Target: a band gap of 1.507 eV, within 0.060 eV, among 10 crystals that contain selenium. Each candidate is calculated with PBE in GPAW, one after the other. The following table lists the formation energy for each candidate, taken from earlier calculations.

```
candidate,structure,formation energy (eV/atom)
Ta3VSe10,Pmm2,-0.341
Zn2Pb4Te5Se,Pm,-0.352
CdPb2SeS2,P3m1,-0.524
AgTeSe2,I4/mmm,-0.004
CdPb2Te2Se,P3m1,-0.342
KTi2BiSe6,P4/mmm,-0.711
Zn4CdSe4S,Imm2,-0.706
Zn2SeS,Pmc2_1,-0.757
MgZn2Se2S,I-4m2,-0.907
GaInSe2,P2/m,-0.408
```

The choice of candidate follows a trend from earlier results for crystals that contain selenium: where the formation energy is higher, the band gap is mostly smaller. Calculation of CdPb2SeS2 comes first and gives 0.668 eV. With the value too low, MgZn2Se2S follows, with a lower formation energy of −0.907 eV/atom. It yields 1.802 eV. A straight line through the last two results puts the target at a formation energy of about −0.807 eV/atom. Of the remaining candidates, Zn2SeS comes nearest, at −0.757 eV/atom, and gives 1.540 eV. This crystal meets the target of 1.507 eV, found after three runs.